Task: find the pressure at which the volume per atom of Co4AsC2Cl (P-6m2) reaches 10.556 Å³, within 0.020 Å³. Each run calculates the volume per atom with r2SCAN in VASP 6.6.1. Runs are possible only at 0, 2, 4 and 8 GPa.

Starting at 8 GPa, the result is 10.366 Å³. The value is too low, and pressure lowers the volume per atom. The next setting is therefore 2 GPa, with a result of 10.663 Å³. The last two runs give a linear estimate of about 4.2 GPa, so the next run is at 4 GPa, the nearest available setting. It gives 10.559 Å³. That is close enough to 10.556 Å³, and no further runs are made.